Among 10 crystals of four elements, we are looking for one whose band gap is 4.1 eV, to within 0.1 eV. Each candidate is calculated in turn with SCAN in GPAW. All calculations start from crystal structures relaxed with r2SCAN. The table below lists the mean atomic mass of each candidate, which is already known.

```
candidate	structure	mean atomic mass (u)
Sc2Al2GaN5	C2/m	28.4
Al4GaP4N	Imm2	31.6
Mg3Zn2CdO6	Pm	34.3
Nb2W3C2N3	P-6m2	80.3
Al2Ga3InAs6	P3m1	69.0
HfZnCu2Se4	I-42m	85.9
GaInAsN	R3m	68.4
WMoSi3Ge	Amm2	72.8
Sr2NbAlO6	Fm-3m	39.1
K2GaBO4	F-43m	27.8
```

Earlier results show that, for crystals of four elements, the band gap is mostly smaller where the mean atomic mass is higher. This is the rule we use to pick candidates.

We begin with Nb2W3C2N3, which gives 0.0 eV. The value lies below the target, so we turn to K2GaBO4, whose mean atomic mass of 27.8 u is lower. It comes out at 4.2 eV. This is the crystal that meets the target, found after two runs.